The aim is to find the share of Zn replaced by Cd at which the lattice parameter c of MgZn5O6 (P3m1) equals 15.995 Å to within 0.090 Å. Calculations were performed with PBE in the unnamed plane-wave code. The computed settings are restricted to 0, 20, 60, 80 and 100 %.

The search starts at 20 %, with a result of 16.240 Å. Since the result exceeds the target and one run does not indicate the direction, a second calculation was made at 60 %. It yields 17.029 Å. A linear estimate based on the last two runs gives about 8 %. Of the available settings, 0 % is closest. It yields 15.798 Å. The results at the neighbouring settings 0 % and 20 % enclose the target of 15.995 Å, and both miss it by more than the tolerance. The closest value, 15.798 Å, belongs to 0 %. Linear interpolation places the target near 9 %.